**Finding the biaxial strain in the (110) plane that gives GaInSb2 (P-4m2) the wanted density**

At what biaxial strain in the (110) plane does the density of GaInSb2 (P-4m2) come to 5.441 g/cm³ (within 0.010 g/cm³)? To find out, we ran PBE calculations in VASP 6.6.1. Only a fixed set of settings is available for runs, namely -4.5, -3, -1.5 and 0 %.

Our first run is at 0 %, with a result of 5.353 g/cm³. Given that stretching a crystal usually lowers its density, and with the last value too low, the search moves on to -3 %. That run gives 5.531 g/cm³. From a straight line through the last two points, the target should be at roughly -1.5 %. At -1.5 %, the nearest setting, we get 5.438 g/cm³. That lands within the tolerance, so we are done after three runs.